## Data on CaH2 (fluorite): thickness of a film with (110) faces and the resulting ionisation energy

Runs with r2SCAN in VASP are used to find the thickness of a film with (110) faces at which CaH2 (fluorite) has an ionisation energy of 3.36 eV, to within 0.03 eV. Before these calculations, the crystal structures were relaxed with PBEsol. Calculations are available only at the following settings: 5.7, 11.4, 17.1 and 22.8 Å.

Starting at 17.1 Å, the result is 2.95 eV. The value is too low. As a single run gives no direction, a second is made at 22.8 Å, giving 2.85 eV. That moved away from the target, so the search turns to 11.4 Å, on the opposite side, which gives 3.13 eV. The last step went the right way but not far enough, so the next run is at 5.7 Å. It gives 3.35 eV. That is close enough to 3.36 eV, and no further runs are made. In total four runs were needed.